## V2Cu3Ir3 (P-4m2): the pressure at which a target lattice parameter c is reached

This page records a search for the pressure that gives V2Cu3Ir3 (P-4m2) a lattice parameter c of 7.4983 Å, within 0.0090 Å. All runs were made with PET-OMat-S in UPET. No settings other than 0, 5, 10, 15 and 20 GPa are accessible for the runs.

The first run is made at 15 GPa, and 7.4669 Å is obtained. Because pressure usually shortens the lattice parameters, a value that is too low indicates on which side the next setting should lie. The setting 10 GPa was taken and yielded 7.5038 Å. This result is accepted, as it falls within the tolerance of the target. The search required two runs. About 10.75 GPa is obtained by interpolation as the setting for exactly 7.4983 Å.